Using PBEsol in CP2K 2026.2, we calculate the minimum direct gap of 12 crystals that contain tin one at a time until one comes to 1.908 eV, within 0.050 eV. Earlier calculations provide the formation energy of every candidate. We collect them in the following table.

```json
[
  {"candidate": "TiSn2O6 (C2)", "formation energy (eV/atom)": -1.92},
  {"candidate": "ZrSnPb2O6 (P4mm)", "formation energy (eV/atom)": -1.90},
  {"candidate": "SnSiO4 (F222)", "formation energy (eV/atom)": -1.86},
  {"candidate": "Si2GeSnO8 (Immm)", "formation energy (eV/atom)": -2.06},
  {"candidate": "Ba2TiSnO6 (Fm-3m)", "formation energy (eV/atom)": -2.70},
  {"candidate": "HfSnO4 (Pnc2)", "formation energy (eV/atom)": -2.62},
  {"candidate": "Ti2SnO6 (C222)", "formation energy (eV/atom)": -2.35},
  {"candidate": "SrCaSn2O6 (Amm2)", "formation energy (eV/atom)": -2.10},
  {"candidate": "Hf3SnO8 (Amm2)", "formation energy (eV/atom)": -3.12},
  {"candidate": "CaSn2PbO6 (P4mm)", "formation energy (eV/atom)": -1.62},
  {"candidate": "Ge3Sn3N8 (R-3m)", "formation energy (eV/atom)": 0.17},
  {"candidate": "Mg2GeSnO6 (R3)", "formation energy (eV/atom)": -2.06}
]
```

Among crystals that contain tin, a higher formation energy has mostly gone together with a smaller minimum direct gap in earlier results. This helps us decide which candidate to try.

Starting with ZrSnPb2O6, we get 2.329 eV. To bring the result down, we choose CaSn2PbO6, whose formation energy is higher at -1.62 eV/atom. The calculation gives 1.889 eV. This is the crystal we were looking for, and the search ends here.